### Finding a crystal with a set effective electron mass among crystals of three elements

Among 9 crystals of three elements, the aim was an effective electron mass of 0.42 mₑ to within 0.03 mₑ. Each candidate was calculated in turn with vdW-DF in SIESTA 5.4.2. Before these calculations, the crystal structures were relaxed with r2SCAN.

Earlier calculations had given the minimum direct gap for every candidate, as listed below.

```
candidate  structure  minimum direct gap (eV)
ZrHfO4          R-3m                     3.70
K2TeI6         Fm-3m                     1.57
ScInO3           R3c                     3.01
ZrPbN2        P4/nmm                     0.86
ScInN2        P4/nmm                     0.71
ScInO3           R32                     3.32
HfTiO4          R-3m                     1.88
Sn2SeS3         Imm2                     0.81
Sc3GaO6           R3                     4.42
```

In earlier results for crystals of three elements, the effective electron mass was mostly larger when the minimum direct gap was larger. The candidates were chosen with this in mind. The effective electron mass of ScInN2, the first candidate, was 0.34 mₑ. Too low: the next choice was Sn2SeS3, whose minimum direct gap was larger at 0.81 eV. The result was 0.41 mₑ. It met the target of 0.42 mₑ, so no further crystals were examined.